# Adjustment of strain along [100] under uniaxial stress toward a set volume per atom for AlAsO4 (I-4)

This search sought the strain along [100] under uniaxial stress giving AlAsO4 (I-4) a volume per atom of 16.214 Å³, within 0.010 Å³. All runs used r2SCAN with VASP. Runs were possible only at -1.5, -1, -0.5 and 0 %.

The first run, at -0.5 %, gave 16.292 Å³. The last value came out too high. As stretching a crystal usually gives it more volume, the appropriate side was clear, and -1 % produced 16.217 Å³. That met the target of 16.214 Å³ within the tolerance, which closed the search.